Tuning the band gap of CaCdF4 (P4/mmm) by changing the biaxial strain in the (100) plane

Here we want to know what biaxial strain in the (100) plane brings the band gap of CaCdF4 (P4/mmm) to 4.37 eV, within a tolerance of 0.01 eV. Each step is a calculation with MS2 using VASP. Before these calculations, the crystal structures had been relaxed with PBE. In this tutorial, the only settings we can run are -1.6, -0.8, 0, +0.8 and +1.6 %.

The first calculation, at −1.6 %, gives 4.40 eV.

With the first run at the end of the range and its value too high, the settings on one side are all that is left. The run with −0.8 % gives 4.37 eV. Since this lies within the tolerance, no further runs are needed.